This page tracks a search through 12 crystals with the wurtzite structure for a lattice parameter a of 3.815 Å within 0.060 Å, with each candidate calculated separately in the chgnet package at the CHGNet 0.3.0 level.

Below, each candidate is shown with its mean atomic mass, known beforehand.

```
candidate  mean atomic mass (u)
BAs                       42.87
AlP                       28.98
AlN                       20.49
InN                       64.41
HgSe                     139.78
GaN                       41.87
InP                       72.90
MnN                       34.47
InAs                      94.87
CdTe                     120.00
InSb                     118.29
CuCl                      49.50
```

To pick candidates, we rely on what earlier results for crystals with the wurtzite structure show: those with a higher mean atomic mass mostly also have a larger lattice parameter a.

The first candidate is MnN, and its lattice parameter a comes out as 2.996 Å. Because the result is too low, we choose InAs next, whose mean atomic mass of 94.87 u is higher. Its value is 4.353 Å. The linear estimate from the last two results is a mean atomic mass of about 70.92 u, so we take InP, whose mean atomic mass of 72.90 u is nearest among those left. It gives 4.205 Å. Because the result is too high, we choose CuCl next, whose mean atomic mass of 49.50 u is lower. Its value is 3.807 Å. This crystal meets the tolerance, and the search closes after four runs.